We want to find the strain along [110] under uniaxial stress at which CaSe (rock salt) has a volume per atom of 25.35 Å³, to within 0.01 Å³, using PBEsol calculations in SIESTA. Calculations are available only at the following settings: -0.75, 0, +0.75 and +1.5 %.

At +1.5 %, the first run gives 25.53 Å³. With the result too high, we can rely on a simple physical fact: stretching a crystal usually gives it more volume. The setting that this suggests next is +0.75 %, and it gives 25.44 Å³. The last two runs, joined by a straight line, suggest about 0.00 %. We therefore try 0 %, the nearest available setting, which gives 25.35 Å³. This is within the tolerance, so the search ends here after three runs.

It is useful to see these runs side by side, so the table below repeats each of them in the order in which it was made.

| strain (%) | volume per atom (Å³) |
|---|---|
| 1.5 | 25.53 |
| 0.75 | 25.44 |
| 0 | 25.35 |